Searching crystals that contain lead for a given volume per atom

We have 16 crystals that contain lead, and we want the one whose volume per atom comes to 27.82 Å³, give or take 1.00 Å³. Each candidate gets its own PBE calculation in VASP.

The mean atomic mass is known for each crystal on the list:

```
candidate	structure	mean atomic mass (u)
LiRuPb	P-6m2	105.1
HfPb5O2	P-4m2	155.8
MoPbH3	cubic perovskite	61.2
TaPbO4	P4/mmm	75.4
CsPbCl3	P4mm	89.3
TlPb2	cubic Laves	206.3
CaPb2F6	Immm	63.2
Pb3Se	R-3c	175.1
SiPbI2	R-3m	122.3
PbS	Cmc2_1	119.6
ZnPb6F	Fm-3m	165.9
SnPbO2	P2_1/m	89.5
CsPbCl3	R32	89.3
Pb5B4O11	P1	62.8
PbTe	P6_3/mmc	167.4
CdPb3Te2	P-6m2	164.9
```

Earlier results for crystals that contain lead show that those with a higher mean atomic mass mostly have a larger volume per atom, and we use this to guide the choice.

We start with ZnPb6F, and its volume per atom comes out as 38.51 Å³. Too high. PbS, whose mean atomic mass is 119.6 u, is lower in mean atomic mass and gives 27.21 Å³. This is the one, so we stop the search here.